Here 8 crystals that contain carbon are screened for a minimum direct gap of 0.61 eV, within 0.10 eV. The minimum direct gap of each candidate is computed separately with LAK in VASP. Each crystal structure had first been relaxed using PBEsol. The mean atomic mass of each candidate is already known and listed below.

| candidate | mean atomic mass (u) |
|---|---|
| VAlC2 (R3m) | 25 |
| GeSnCO (R3m) | 55 |
| SiC3 (P3m1) | 16 |
| SrLi4CS (P-6m2) | 23 |
| SiC (wurtzite) | 20 |
| Si4GeC5 (R3m) | 25 |
| Sr6TeCN2 (P4/mmm) | 69 |
| Na2Zn2CS (P4mm) | 37 |

Earlier results for crystals that contain carbon point to a relation between mean atomic mass and minimum direct gap. A higher mean atomic mass mostly comes with a smaller minimum direct gap. The search is guided by this relation.

The search starts with SiC, which gives 4.94 eV.

The result is above the target. The next candidate, Sr6TeCN2, has a higher mean atomic mass of 69 u and gives 0.36 eV.

Since the result is too low, GeSnCO is chosen next for its lower mean atomic mass of 55 u. It yields 2.13 eV.

The three runs did not yield a crystal that meets the target of 0.61 eV. On the basis of the results and the search rule, such a crystal would have a mean atomic mass between 55 u and 69 u. There is no remaining candidate in that range. The closest value obtained was 0.36 eV, for Sr6TeCN2.